For MgSe (wurtzite), I searched for the pressure that sets its change in volume per atom to −3.1 %, within 0.4 %, using PET-OMat-S in UPET 0.3.1. The settings available to me were limited to 1.5, 3, 4.5 and 6 GPa.

At 4.5 GPa, the result is −8.1 %. That is too low, and one run does not tell me which way to go, so I tried 3 GPa next. It gives −5.8 %. Drawing a straight line through the last two results, I expect the target near 1.2 GPa. I ran the closest available setting, 1.5 GPa, and got −3.1 %. This is within the tolerance, so the search is over.

I have gathered all of these runs in the table that follows, listed in the order I ran them.

```
pressure (GPa)	change in volume (%)
4.5	-8.1
3	-5.8
1.5	-3.1
```